Which of the crystals that contain selenium had the wanted band gap

The goal was to find, among 12 crystals that contain selenium, a crystal with a band gap of 1.848 eV, give or take 0.070 eV. Candidates were calculated one by one with RPBE+D3 in GPAW. The atomic positions and cells came from an earlier relaxation with PBE. The known mean atomic mass of the candidates is shown in the following table.

| candidate | structure | mean atomic mass (u) |
|---|---|---|
| CdHgTeSe | R3m | 129.89 |
| ZnHgTeSe | Pmm2 | 118.14 |
| MgZnSe2 | P6_3mc | 61.91 |
| MgHgTeSe | Pmm2 | 107.87 |
| MgCdSe2 | P6_3mc | 73.66 |
| MgHgSe2 | P6_3mc | 95.71 |
| Sb2Te2Se | Cm | 115.54 |
| CdHgTeSe | Pmm2 | 129.89 |
| MgZnSe2 | P3m1 | 61.91 |
| ZnCdTeSe | R3m | 96.09 |
| AuSbSe2 | C2/m | 119.17 |
| MgZnSeS | P3m1 | 50.18 |

Earlier results for crystals that contain selenium showed that those with a higher mean atomic mass mostly had a smaller band gap, and this guided the choice.

1. The calculation for MgZnSe2 (P3m1), the first candidate, gave 1.720 eV.
2. Since the value was below the target, MgZnSeS was tried next, with a lower mean atomic mass of 50.18 u. The result was 1.820 eV.

This crystal met the target, and the search ended there.